This search looks for the shear strain between [1-100] and [0001] that brings the mean nearest-neighbour distance of K2Al2Sb2O7 (P-3m1) to 1.9465 Å, within 0.0005 Å, using PET-MAD-S 1.6 in UPET 0.3.1. We can run at 0, +1.2, +2.4 and +3.6 %, nothing in between.

First run at 0 % gives 1.9568 Å.

+1.2 % comes next, because the first run, made at an extreme setting, gave too high a value and left settings on one side only. Result: 1.9535 Å.

Drawing a straight line through the last two results puts the target near +3.7 %. Next run at +3.6 %, the nearest available, gives 1.9465 Å.

Target reached within the tolerance after three runs, so no further runs are needed.